At which biaxial strain in the (001) plane does the minimum direct gap of ZrSn2S6 (C2/m) come to 1.004 eV, within 0.020 eV? Calculations with LDA in FLEUR MaX-R8.1 answer this. Before these calculations, the crystal structures had been relaxed with r2SCAN+D3(BJ). At present, the runs are limited to -2.25, -1.5, -0.75 and 0 %.

First, at 0 %: 0.822 eV.

Starting from an end of the range produced a value that was too low, so all remaining candidates lie on one side. Next in line is -1.5 %, with a result of 1.048 eV.

The runs at -1.5 % and 0 % enclose the target. At -0.75 %, between them, the result is 0.940 eV.

Neither -1.5 % nor -0.75 % gives a result within the tolerance, even though these neighbouring settings enclose the target of 1.004 eV. The better of the two is -1.5 %, at 1.048 eV. A linear estimate between them puts the target at about -1.19 %.